Finding the share of Mo replaced by W that gives AlMo3 (Immm) a chosen mean nearest-neighbour distance

Goal: a mean nearest-neighbour distance of 2.668 Å for AlMo3 (Immm), within 0.002 Å, by choosing the share of Mo replaced by W. Method: r2SCAN, run in VASP. Only the settings 0, 33.3, 66.7 and 100 % are open to us.

At 33.3 %, the first run yields 2.663 Å. Too low so far. We cannot yet tell which way to move. The second run, at 100 %, yields 2.678 Å.

The last two runs define a straight line. That line hits the target at roughly 56 %. The run at 66.7 %, the nearest setting, gives 2.671 Å. No available setting meets the target of 2.668 Å. The neighbours 33.3 % and 66.7 % bracket it. Both results miss by more than the tolerance. The nearer one is 66.7 %, at 2.671 Å. Between the two, a straight line crosses the target near 54 %.